### Finding a suitable volume per atom among crystals with the spinel structure

Among 12 crystals with the spinel structure, we search for one whose volume per atom equals 18.8 Å³ to within 0.4 Å³. Each candidate is calculated in turn with PET-OMat-S in UPET. We start from the mean atomic mass of the candidates, which is known and listed here.

```
candidate  mean atomic mass (u)
Co2CuS4                   44.24
AlNi2O4                   29.77
Pt2SiO4                   68.89
ZnAl2S4                   35.37
Na2WO4                    41.97
MgRh2O4                   42.02
Rb2WO4                    59.82
K2WO4                     46.58
Li2WO4                    37.39
Mg2TiO4                   22.92
Mn2ZnTe4                  97.95
ZnGa2S4                   47.58
```

Earlier results for crystals with the spinel structure show that those with a higher mean atomic mass mostly have a larger volume per atom. This trend guides the choice among the candidates. Starting with AlNi2O4, we obtain a volume per atom of 9.8 Å³. This is too low, so a crystal with a higher mean atomic mass is chosen next: Rb2WO4, with a mean atomic mass of 59.82 u. It gives 20.9 Å³. Drawing a straight line through the two most recent results, the target corresponds to a mean atomic mass of roughly 54.13 u. Of the candidates left, ZnGa2S4 (47.58 u) is nearest, and its result is 19.2 Å³. This meets the target: ZnGa2S4 has a value of 19.2 Å³, and the search is complete after three runs.